**Mean nearest-neighbour distance of TiTa2VSi4 (Pmm2) as a function of shear strain between [010] and [001]**

At which shear strain between [010] and [001] does the mean nearest-neighbour distance of TiTa2VSi4 (Pmm2) come to 2.5487 Å, within 0.0020 Å? Calculations with PET-OMat-S, performed in UPET 0.3.1, are used to answer this. Calculations are available only at the following settings: 0, +2.25, +4.5 and +6.75 %.

The starting point is +4.5 %. The result there is 2.5650 Å.

With the value too high and only one run available, the correct direction is unknown. A run at 0 % gives 2.5959 Å.

From a straight line through the previous two points, the target should be reached at roughly +6.9 %. The next run, at +6.75 %, gives 2.5480 Å.

The result is close enough to the target, and the search stops after three runs.